Finding the biaxial strain in the (0001) plane that gives AlGaSbAs (P3m1) the strain normal to the plane I want

Which biaxial strain in the (0001) plane brings the strain normal to the plane of AlGaSbAs (P3m1) to −0.384 %, within 0.090 %, can be answered with PBEsol calculations in VASP 6.6.1, and that is what was done here. Only -2, -1, +1 and +2 % are available as settings for the runs.

Starting at +2 %, the calculation yields −0.851 %. Because a crystal that is stretched in a plane usually gets thinner across it, a result that is too low points toward −1 %. Running that setting gives 0.449 %.

From a straight line through the last two runs, the target should be met at around +0.9 %. The closest setting is +1 %, and it gives −0.433 %. This is close enough to −0.384 %: +1 % gives −0.433 %, found in three runs.